# Finding a target density among crystals of space group Fm-3m

Among 13 crystals of space group Fm-3m, we look for one whose density is 7.262 g/cm³, to within 0.300 g/cm³. Each candidate is calculated separately with PBE, using the unnamed plane-wave code. Each candidate comes with a known mean atomic mass, listed here.

| candidate | mean atomic mass (u) |
|---|---|
| CaPtCl6 | 55.98 |
| W3Mo | 161.87 |
| Al7Cu | 31.55 |
| Nb8H | 82.70 |
| WF3 | 60.21 |
| Na3H8 | 7.00 |
| Mo3Si | 78.98 |
| As3F | 60.94 |
| NaYCl6 | 40.57 |
| Ge3N | 57.97 |
| CdS3 | 52.15 |
| LuBe3 | 50.50 |
| MnGa3 | 66.03 |

For crystals of space group Fm-3m, earlier results suggest a simple trend: the mean atomic mass and the density tend to rise together, so a higher mean atomic mass mostly means a higher density. We let this trend guide the search. We begin with CaPtCl6, which gives 2.838 g/cm³. Since the value is too low, the next candidate should have a higher mean atomic mass. We take Mo3Si, with 78.98 u, which gives 8.808 g/cm³. The last two results give a linear estimate. The target should lie at a mean atomic mass of about 73.02 u. Among those left, MnGa3 is closest at 66.03 u. It yields 6.407 g/cm³. So the search ends without a match. Taking the results so far together with the rule that guided the search, the crystal we want should have a mean atomic mass between 66.03 u and 78.98 u, yet none of the candidates we have not tried falls in that range. The closest we came was MnGa3, at 6.407 g/cm³.